The task is to find the biaxial strain in the (001) plane at which Ni3PtSi3Ge (Pm) has a density of 8.139 g/cm³, to within 0.005 g/cm³. The calculations use PET-OMat-S in UPET 0.3.1. Only 0, +0.5, +1 and +1.5 % can be chosen as settings for a run.

The starting run at 0 % comes out at 8.207 g/cm³. The value so far is too high. Since stretching a crystal usually lowers its density, the next run uses +1 %, which gives 8.138 g/cm³. Since this lies within the tolerance, we stop here.